Search over pressure for a target lattice parameter a in Ba2SnO4 (I4/mmm)

This search fixes the pressure for which Ba2SnO4 (I4/mmm) reaches a lattice parameter a of 4.1415 Å, give or take 0.0030 Å. Calculations: PET-MAD-S 1.6, UPET 0.3.1. The setup allows runs at 0, 1.5, 3 and 4.5 GPa and at no other settings.

We begin with 4.5 GPa, which yields 4.1068 Å. The value so far is too low. Since pressure usually shortens the lattice parameters, the next run moves to 1.5 GPa, which gives 4.1429 Å. This meets the target of 4.1415 Å, so no further runs are needed. Interpolation between the runs gives about 1.62 GPa for exactly 4.1415 Å.